Finding the biaxial strain in the (0001) plane at which ZrOs2 (P6_3/mmc) reaches a set strain normal to the plane

This search looks for the biaxial strain in the (0001) plane at which the strain normal to the plane of ZrOs2 (P6_3/mmc) equals -2.1 % within 0.2 %. Each run is a PET-MAD-S 1.6 calculation in UPET. Only the following settings can be used for a run: -2.4, -1.2, +1.2 and +2.4 %.

Starting at +1.2 %, I get -1.0 %. So far the result has been too high. A crystal that is stretched in a plane usually gets thinner across it, which is why I chose +2.4 % for the next run. The result was -2.2 %. With that, the target is met and no further runs are needed. By interpolation between runs, the setting for exactly -2.1 % is about +2.30 %.